How to find the strain along [0001] under uniaxial stress that gives Zn4CdSe4S (R3m) a wanted band gap

Using PBE in SIESTA, we calculate the band gap of Zn4CdSe4S (R3m) at several settings of the strain along [0001] under uniaxial stress, looking for the one that gives 0.764 eV within 0.008 eV. Runs are available at -1.5, -0.75, 0, +0.75 and +1.5 % and at no other settings.

Our starting point is +0.75 %, which gives 0.817 eV. The value is above the target, but a single run does not show the direction. A second run at 0 % gives 0.850 eV. A straight line through the last two runs reaches the target at about +1.95 %. The nearest available setting is +1.5 %, which gives 0.767 eV. This lies within the tolerance, so we are done.